The aim is to find which of 11 crystals of space group P3m1 has a net spin moment per atom of 0.135 μB, within 0.008 μB. The net spin moment per atom is calculated for one candidate at a time with r2SCAN+rVV10 in VASP. The calculations used crystal structures relaxed with rev-vdW-DF2.

Earlier calculations provide the density of states near the Fermi level for all candidates, as listed below.

\begin{tabular}{lr}
\hline
candidate & DOS within 0.2 eV of the Fermi level (states/eV per atom) \\
\hline
ZrVPtSe6 & 0.33 \\
VGe2SbTe5 & 0.39 \\
VPbAsN & 0.41 \\
Re2Te3Se & 0.46 \\
ZrVMoS6 & 0.31 \\
VGe2SbSe5 & 0.32 \\
CuGe2SnO5 & 0.21 \\
VSn2SeS5 & 0.20 \\
VPtSnSe6 & 0.34 \\
NbReTe4 & 0.61 \\
CrAsCl & 0.74 \\
\hline
\end{tabular}

For crystals of space group P3m1, earlier results indicate that the net spin moment per atom is mostly larger when the density of states near the Fermi level is higher. This rule guided the next choice.

The first calculation is for CuGe2SnO5 and gives 0.027 μB. Since the value is too low, the next candidate should have a higher density of states near the Fermi level. ZrVMoS6 (0.31 states/eV per atom) is chosen and gives 0.117 μB. A straight line through the last two results puts the target at a density of states near the Fermi level of about 0.33 states/eV per atom. Of the crystals left, ZrVPtSe6 comes nearest, at 0.33 states/eV per atom, and gives 0.135 μB. This crystal is therefore the one that was looked for.